To find a minimum direct gap of 0.64 eV within 0.10 eV among 11 crystals that contain magnesium, candidates are calculated one at a time with PBE in Quantum ESPRESSO 7.5. The formation energy of each candidate, known from earlier calculations, is listed below.

| candidate | structure | formation energy (eV/atom) |
|---|---|---|
| MgCdO2 | P3m1 | -1.75 |
| Mg4HfN4 | P-43m | -0.75 |
| Mg3PbF8 | Pm-3m | -3.01 |
| MgZnRh4O8 | F-43m | -1.08 |
| Mg5Te4S | R3m | -0.95 |
| MgZnO2 | Cmmm | -2.00 |
| Mg2ZnCdS4 | I-42m | -1.07 |
| Mg5Se3S2 | I-4m2 | -1.32 |
| Mg3ZnO4 | Cmmm | -2.34 |
| Mg3Zn5O8 | Amm2 | -1.85 |
| MgCd4Se5 | R3m | -0.74 |

For crystals that contain magnesium, earlier results indicate that the minimum direct gap is mostly smaller where the formation energy is higher. This guides the choice. The first candidate, MgZnO2, gives 2.04 eV. Since the result is too high, we turn to a higher formation energy and take MgZnRh4O8 (-1.08 eV/atom). It gives 0.82 eV. Linearly, the last two results point to a formation energy of about -0.94 eV/atom. Among the remaining candidates, Mg5Te4S (-0.95 eV/atom) is closest. It gives 1.84 eV. Against the rule of thumb, Mg5Te4S moved the result away from the target. The formation energy is evidently not the only factor, and the search goes on. Being too high, the result calls for a higher formation energy. MgCd4Se5, with -0.74 eV/atom, gives 0.71 eV. This crystal matches the target of 0.64 eV within tolerance and is the one sought, found after four runs.